The question is which pressure brings the change in volume per atom of BN (zinc blende) to -2.915 %, within 0.100 %. Calculations with PBEsol in ABINIT answer it. The available settings are 4, 8, 12 and 16 GPa. No others can be run.

Run one is at 4 GPa. It gives -1.014 %.

The first setting lay at the edge of the range. The resulting value was too high. The search could only continue in one direction. It continued with 12 GPa. The value there is -2.909 %. The value falls inside the tolerance. The search took two runs in all.